I want to know at which share of Si replaced by Ge the formation energy of Si2Sn (C2/m) comes to 0.0477 eV/atom, within 0.0060 eV/atom. To find out, I run PBE calculations in the unnamed plane-wave code. The settings at which I am able to carry out runs are 0, 25, 50, 75 and 100 %.

At 0 % the calculation gives 0.1059 eV/atom. My first run used a setting at the end of the range, and its value came out too high. Only settings on one side remain, so I try 50 % next, which gives 0.0821 eV/atom. Going in the same direction, I try 75 % next, since the last step did not go far enough. It gives 0.0604 eV/atom. If I draw a straight line through the last two results, it meets the target near 90 %. I run the closest available setting, 100 %, and obtain 0.0322 eV/atom. I have to stop here without a setting that works. The target, 0.0477 eV/atom, falls between the results for 75 % and 100 %, and these are adjacent settings. The nearer result belongs to 75 % (0.0604 eV/atom). Linear interpolation gives about 86 % for the target.